Biaxial strain in the (001) plane as a means of fixing the volume per atom of Sn2Pb3Se3S2 (R3m)

Target: a volume per atom of 27.1 Å³ ± 0.1 Å³ for Sn2Pb3Se3S2 (R3m). Parameter varied: biaxial strain in the (001) plane. Method: PBEsol, VASP. Calculations can be carried out at the following settings only: -3, -1.5, 0, +1.5 and +3 %.

Starting at 0 %, the calculation yields 26.4 Å³.

The current result is too low. It is known that stretching a crystal usually gives it more volume, so the search moves to +3 %, where the value is 27.2 Å³. That lies within the tolerance, and no further runs are needed.